Finding the biaxial strain in its plane at which HfTiS4 (single layer) reaches a target ionisation energy

In this protocol the biaxial strain in its plane is varied until the ionisation energy of HfTiS4 (single layer), calculated with revTPSS in VASP, matches 6.26 eV within 0.01 eV. The structures used here were not relaxed in the present calculations but had previously been relaxed with PBE. The setup permits computations at 0, +1, +2 and +3 %, and no further settings are included in the series.

The search opens with a run at 0 %, which gives 6.17 eV.

With the first run placed at the outermost setting and its result below the target, every remaining candidate lies on one side. The next step is +1 %, and it gives 6.26 eV. This lies within the tolerance around the target of 6.26 eV, so the search ends here after two runs.